At which strain along [001] under uniaxial stress does the mean nearest-neighbour distance of MnFe2Ni5Pt4 (P4mm) reach 2.574 Å, within 0.002 Å? Calculations with PET-OMat-S in UPET 0.3.1 answer this. Only the settings -3, -1.5, 0, +1.5 and +3 % are available for runs.

The search starts at 0 % with a result of 2.563 Å.

The current value is too low. Since stretching a crystal usually moves its atoms apart, the next run uses +3 %, which gives 2.581 Å.

Drawing a straight line through the last two runs puts the target at about +1.8 %. The run at +1.5 %, nearest to it, gives 2.573 Å.

The tolerance is met, which completes the search after three runs.

For reference, the runs described above are listed below in the order they were carried out.

```
strain (%)	mean nearest-neighbour distance (Å)
0	2.563
3	2.581
1.5	2.573
```